Among 11 crystals that contain palladium, which reaches a maximum atomic spin moment of 0.74 μB to within 0.07 μB? Calculations with VASP 6.6.1 at the revTPSS level, one crystal at a time, decide it. Prior to these runs, each structure was relaxed with PBEsol. The density of states near the Fermi level of each candidate is known from earlier calculations and listed below.

```
candidate,structure,DOS within 0.2 eV of the Fermi level (states/eV per atom)
TiCu2Pd,P4/mmm,1.2
MnFeNi3Pd3,P-4m2,0.6
FeCoAuPd,Pmmm,0.8
FeCo2Pd2,R3m,0.9
MnNiPdGe,F-43m,0.5
FeCoNi3Pd3,P-4m2,1.0
FeNiPd2,P2/m,0.9
Fe2CoPd,P4/mmm,0.6
FeCoNiPd,Pmmm,0.5
Fe2NiPd,P4/mmm,0.6
Co2NiPd2,R3m,1.1
```

Among crystals that contain palladium, a higher density of states near the Fermi level has mostly gone with a smaller maximum atomic spin moment in earlier results. The choice follows this.

We start with MnFeNi3Pd3, which gives 3.72 μB.

Since the value is too high, we pick Co2NiPd2 with its higher density of states near the Fermi level (1.1 states/eV per atom) and obtain 1.81 μB.

Above the target, hence TiCu2Pd next, whose density of states near the Fermi level of 1.2 states/eV per atom is higher. Result: 0.74 μB.

TiCu2Pd reaches 0.74 μB, which meets the target.